Which of 12 crystals of space group R3m has a longitudinal speed of sound of 9.7 km/s, within 0.3 km/s? We calculate the longitudinal speed of sound with PET-OMat-S in UPET 0.3.1, one candidate at a time.

Earlier calculations give the mean nearest-neighbour distance of each candidate, as the following table lists.

| candidate | mean nearest-neighbour distance (Å) |
|---|---|
| Pb7Se3S4 | 3.036 |
| VCoNiSi3 | 2.331 |
| V2MnCoSb2 | 2.477 |
| YZnFeO4 | 2.026 |
| GeSn4Te4S | 2.972 |
| Ni2PtRu2Si10 | 2.389 |
| Si6SnC7 | 1.906 |
| TaNbMo3 | 2.754 |
| HfCrSiC | 2.213 |
| Ga3In4N7 | 2.049 |
| Ti3V2C2N3 | 2.094 |
| InAuSb2 | 2.745 |

The choice of the next candidate follows a trend seen in earlier results for crystals of space group R3m: a larger mean nearest-neighbour distance mostly comes with a lower longitudinal speed of sound. For HfCrSiC, our first candidate, the calculation yields 5.2 km/s. Since the result falls short of the target, the next candidate has a smaller mean nearest-neighbour distance. We take YZnFeO4 (2.026 Å) and find 6.6 km/s. Too low a value calls for a smaller mean nearest-neighbour distance. With 1.906 Å, Si6SnC7 fits, and its calculation yields 9.9 km/s. With this crystal the search reaches its goal. It takes three runs in all.